Which of 10 crystals of space group R3m has a maximum zone-centre phonon frequency without LO shift of 352.4 cm⁻¹, within 20.0 cm⁻¹? The maximum zone-centre phonon frequency without LO shift is calculated with PET-OMat-S in UPET 0.3.1, one candidate at a time.

Earlier calculations give the following mean nearest-neighbour distance for each of the candidates.

```json
[
  {"candidate": "Zr3HfCN3", "mean nearest-neighbour distance (Å)": 2.28},
  {"candidate": "Ta3VCrC5", "mean nearest-neighbour distance (Å)": 2.16},
  {"candidate": "Zn4SnS5", "mean nearest-neighbour distance (Å)": 2.40},
  {"candidate": "CdCuSe2", "mean nearest-neighbour distance (Å)": 2.48},
  {"candidate": "InGaZnO4", "mean nearest-neighbour distance (Å)": 2.01},
  {"candidate": "Li2Zn2AsP", "mean nearest-neighbour distance (Å)": 2.52},
  {"candidate": "GaInBiAs", "mean nearest-neighbour distance (Å)": 2.61},
  {"candidate": "Y2MgP2Br2", "mean nearest-neighbour distance (Å)": 2.64},
  {"candidate": "Al5Sb4P", "mean nearest-neighbour distance (Å)": 2.60},
  {"candidate": "PtGeTeS", "mean nearest-neighbour distance (Å)": 2.66}
]
```

Since earlier results for crystals of space group R3m show that those with a larger mean nearest-neighbour distance mostly have a lower maximum zone-centre phonon frequency without LO shift, the mean nearest-neighbour distance of each candidate offered a guide to where its maximum zone-centre phonon frequency without LO shift would lie.

The search starts with PtGeTeS, which gives a maximum zone-centre phonon frequency without LO shift of 202.7 cm⁻¹.

This is below the target, and CdCuSe2 is chosen next for its smaller mean nearest-neighbour distance of 2.48 Å. It yields 187.1 cm⁻¹.

The result for CdCuSe2 moved away from the target, against the rule of thumb, so the mean nearest-neighbour distance is not all that counts. The search continues. With the value too low, a candidate with a smaller mean nearest-neighbour distance follows. Zr3HfCN3, whose mean nearest-neighbour distance is 2.28 Å, gives 575.8 cm⁻¹.

The last two results, joined by a straight line, point to a mean nearest-neighbour distance of about 2.39 Å. Running Zn4SnS5 (2.40 Å), the nearest remaining, gives 342.8 cm⁻¹.

This matches the target of 352.4 cm⁻¹, so the search stops with this crystal.